### Finding the right share of Mg replaced by Cd for a chosen lattice parameter b in MgZnO2 (Pm)

At which share of Mg replaced by Cd does the lattice parameter b of MgZnO2 (Pm) reach 3.04 Å, within 0.01 Å? Calculations with PBE in VASP 6.6.1 can answer this. Runs were possible at a fixed set of settings only. These were 0, 33.3, 66.7 and 100 %.

We start at 100 %. The result is 3.20 Å.

With 66.7 %, the value is 3.18 Å. This setting comes next because the first run, at one end of the range, gave a value that was too high. Only one side was left to try.

This is closer, but not there yet. We push on to 33.3 % and get 3.10 Å.

A linear estimate puts the target at roughly 8 %. We try 0 %, the nearest setting, and get 3.04 Å.

This is close enough to the target of 3.04 Å. The search stops after four runs.